### Search over biaxial strain in the (001) plane for a chosen band gap of Zn4SiGeSn2N8 (P1)

This section searches for the biaxial strain in the (001) plane at which Zn4SiGeSn2N8 (P1) has a band gap of 1.26 eV, within 0.01 eV. The runs use PBE in VASP. At present, the runs are limited to -3, -2, -1 and 0 %.

The search opens with a run at 0 %, which gives 1.13 eV. With the first run at an extreme setting and a result below the target, there is no room to go further out. The search continues with −1 % and obtains 1.21 eV. Drawing a straight line through the last two results puts the target near −1.6 %. The closest setting on offer, −2 %, gives 1.26 eV. This is within the tolerance, so the search ends here.